Finding the strain along [110] under uniaxial stress at which ZnAl4CdO8 (F-43m) reaches a given band gap

The band gap of ZnAl4CdO8 (F-43m) depends on the strain along [110] under uniaxial stress. We seek the setting that gives 2.939 eV, within 0.010 eV, using calculations with PBE in VASP. Runs may be carried out at 0, +1.5, +3 and +4.5 %, and at no other settings.

The calculation at +1.5 %, our starting point, gives 3.028 eV. This is too high. With a single run the direction is not yet known, so a second run is made at 0 %. It gives 3.109 eV. A straight line through the last two runs reaches the target at about +3.1 %. The nearest available setting is +3 %, which gives 2.944 eV. This agrees with the target within the tolerance, and the search concludes.